### A search among crystals that contain germanium for a chosen maximum zone-centre phonon frequency without LO shift

The question was which of 8 crystals that contain germanium had a maximum zone-centre phonon frequency without LO shift of 832 cm⁻¹, within 20 cm⁻¹. The maximum zone-centre phonon frequency without LO shift was calculated with PBE in GPAW, one candidate at a time. Previous calculations supplied the bulk modulus of all candidates, which are set out in the following table.

| candidate | structure | bulk modulus (GPa) |
|---|---|---|
| Li2AlGaGe2 | R3m | 53.5 |
| NaGe2 | CdI2 type | 30.7 |
| Si2GeSnC2 | P3m1 | 107.0 |
| Li9Ge4 | P6_3/mmc | 34.1 |
| Mg2GeO4 | P-3m1 | 107.2 |
| Cu2GeO2 | C2/c | 57.6 |
| GeSn2Te2Se | P-3m1 | 46.2 |
| Ge3N4 | I-43d | 180.4 |

For crystals that contain germanium, earlier work had found that the maximum zone-centre phonon frequency without LO shift tended to be higher when the bulk modulus was higher. This served as a guide in choosing candidates.

The search began with Si2GeSnC2, which gave 756 cm⁻¹. This was too low, so a crystal with a higher bulk modulus was taken next: Mg2GeO4, whose bulk modulus was 107.2 GPa. It gave 776 cm⁻¹. Since the result was too low, the search moved to Ge3N4, a crystal with a higher bulk modulus of 180.4 GPa. Its value was 827 cm⁻¹. This result met the target of 832 cm⁻¹ within the tolerance, so the crystal sought had been identified after three runs.